Selection among crystals that contain selenium by band gap

The aim is to identify, among 15 crystals that contain selenium, a crystal whose band gap is 2.61 eV within 0.10 eV. Candidates are calculated sequentially with PBE, using GPAW 26.7.0. Structural relaxation preceded the calculations and was carried out with r2SCAN.

The candidates and their known mean atomic mass are listed below.

```
candidate,structure,mean atomic mass (u)
CdPb3Se4,C2/m,131.2
PbSe2O5,P2_1/c,55.6
Bi2Se3,Pnma,131.0
Al2CdSe4,I-4,68.9
Zn3Hg3Te5Se,P3m1,126.2
Mg4Se3S,P-43m,45.8
Mg4TeSeS2,Cm,46.0
Zn2BeSeS2,Imm2,47.1
Zr3HfSe8,P1,90.3
Cd2TeSe,R3m,107.8
Mg3ZnSe4,Cm,56.8
Pb4TeSe3,Pm-3m,149.2
Zn6SeS5,P3m1,52.6
Zr3HfSe8,P-43m,90.3
HfSn3Se8,Pm-3m,97.2
```

Within crystals that contain selenium, earlier results associate a higher mean atomic mass mostly with a smaller band gap, which guides the choice. The first calculation, for Zr3HfSe8 (P-43m), gives 0.51 eV. As the result lies below the target, Mg4Se3S is chosen next for its lower mean atomic mass of 45.8 u. It yields 2.77 eV. A linear estimate from the last two results puts the target near a mean atomic mass of 49.0 u. The nearest remaining candidate is Zn2BeSeS2 (47.1 u), which yields 2.59 eV. With this result the target of 2.61 eV is met within the tolerance, and the search among the crystals ends here.